## Films with (100) faces that contain molybdenum screened for a given surface energy

Among 11 films with (100) faces that contain molybdenum, we looked for a crystal with a surface energy of 3.546 J/m², within 0.080 J/m². Each candidate was calculated separately with MACE-MPA-0 in MACE. For each candidate, the mean nearest-neighbour distance was available from previous calculations. These values are listed here.

| candidate | crystal structure | film | mean nearest-neighbour distance (Å) |
|---|---|---|---|
| WMo3(100) | C2/m | 4.4 Å | 2.623 |
| TiCu2Mo(100) | Pmn2_1 | 4.4 Å | 2.516 |
| W4Mo(100) | C2/m | 6.4 Å | 2.633 |
| VCo2MoSi2(100) | Pmn2_1 | 3.5 Å | 2.344 |
| Ti2Mo2CN3(100) | Imm2 | 7.2 Å | 2.059 |
| W5Mo2(100) | Fmmm | 4.7 Å | 2.638 |
| FeMoP(100) | Pnma | 5.9 Å | 2.323 |
| WMo2(100) | Fmmm | 7.8 Å | 2.674 |
| Sr2RuMoO6(100) | I4/m | 5.6 Å | 1.991 |
| WMo3N2(100) | Imm2 | 4.2 Å | 2.077 |
| NbWMo(100) | Fmm2 | 6.3 Å | 2.628 |

The choice of the next candidate followed earlier results for films with (100) faces that contain molybdenum, in which a larger mean nearest-neighbour distance was mostly accompanied by a higher surface energy.

We started with W5Mo2(100), which gave 3.877 J/m². The result was above the target, and we moved to a smaller mean nearest-neighbour distance with TiCu2Mo(100) (2.516 Å), which gave 1.525 J/m². A linear estimate from the last two results placed the target near a mean nearest-neighbour distance of 2.621 Å. The closest remaining candidate was WMo3(100) (2.623 Å), which gave 2.677 J/m². Because the last result was too low, W4Mo(100), with a larger mean nearest-neighbour distance of 2.633 Å, was calculated next and gave 3.561 J/m². This crystal met the requirement, and no further candidates were checked.